We seek a crystal among 11 crystals of space group R-3m with a formation energy of -0.4198 eV/atom, within 0.0600 eV/atom. The formation energy is computed for one candidate at a time. The calculations use MS-PBEl in VASP. Each candidate's volume per atom was calculated before. The values are listed here.

| candidate | volume per atom (Å³) |
|---|---|
| TaW2B6 | 8.925 |
| Ta2WB6 | 9.035 |
| NaScS2 | 20.647 |
| V2GaC | 11.938 |
| CoNiSe2 | 18.210 |
| Hf2GaC | 16.028 |
| Ti2GaC | 13.657 |
| KScS2 | 23.851 |
| CoNiO2 | 9.622 |
| ScInS2 | 23.274 |
| Nb2GaC | 14.559 |

For crystals of space group R-3m, volumes per atom and formation energies mostly move in opposite directions in earlier results. So a larger volume per atom points to a lower formation energy. The choice follows this rule.

The search begins with Nb2GaC. It gives -0.5047 eV/atom.

Too low. The next candidate needs a smaller volume per atom. We take V2GaC, at 11.938 Å³. The result is -0.4749 eV/atom.

The result meets -0.4198 eV/atom. So this crystal is the answer.